The search covered 9 crystals that contain indium, and the aim was a minimum direct gap of 0.636 eV, within 0.050 eV. The minimum direct gap was obtained for each candidate in turn with PW91 in PySCF. The atomic positions and cells had been relaxed with PBE before the present calculations were made. Before the search, the mean atomic mass of every candidate was available. These values are listed in the table that follows.

\begin{tabular}{lrr}
\hline
candidate & structure & mean atomic mass (u) \\
\hline
GaIn3O6 & R3 & 51.02 \\
YScInN3 & P3m1 & 48.45 \\
AlInAs2 & P-4m2 & 72.91 \\
Al2InSb3 & P3m1 & 89.01 \\
ScInN2 & P4/mmm & 46.95 \\
Al2InP3 & P3m1 & 43.62 \\
Al2InAs3 & P3m1 & 65.59 \\
Al2InP3 & Pmm2 & 43.62 \\
Al2In2SbAs2P & Pmm2 & 73.27 \\
\hline
\end{tabular}

The selection was guided by earlier results for crystals that contain indium, in which the minimum direct gap was mostly smaller where the mean atomic mass was higher.

The search began with YScInN3, which gave 2.048 eV. As the value was above the target, Al2InSb3 was calculated next, having a higher mean atomic mass, 89.01 u. It gave 0.513 eV. Too low a value led to Al2In2SbAs2P, whose mean atomic mass of 73.27 u was lower. The calculation gave 0.383 eV. The result for Al2In2SbAs2P moved away from the target, against the rule of thumb, so the mean atomic mass was not all that counted. The search went on. As the value was below the target, Al2InAs3 was calculated next, having a lower mean atomic mass, 65.59 u. It gave 0.656 eV. The crystal examined last was accordingly the one being looked for.